I want to find the pressure at which the Fermi velocity of NiCu3 (Cmmm) reaches 5.61 ×10⁵ m/s, within 0.01 ×10⁵ m/s, using PBEsol calculations in GPAW. The settings open to me are 0, 1.5, 3, 4.5 and 6 GPa, and nothing else.

The first run, at 1.5 GPa, gives 5.49 ×10⁵ m/s. Below target. One run is not enough to choose a direction, so next is 3 GPa, giving 5.53 ×10⁵ m/s. A straight line through the last two runs reaches the target at about 6.0 GPa. The nearest setting available is 6 GPa, which gives 5.60 ×10⁵ m/s. This is within tolerance, so the search ends after three runs.